Using PBEsol in VASP, I searched for the biaxial strain in the (001) plane at which ZnCdO2 (Cm) has an in-plane stress of -1.61 GPa, within 0.10 GPa. My runs can be set up at -2, -1, +1 and +2 % and nowhere else.

I started at +1 %, which gives 0.70 GPa.

So far the value is too high. Since more stretching needs more tensile stress, I moved to -1 %, which gives -0.76 GPa.

Drawing a straight line through the last two points puts the target at about -2.2 %. At -2 %, the closest available setting, the result is -1.58 GPa.

This is within the tolerance, so I ended the search here.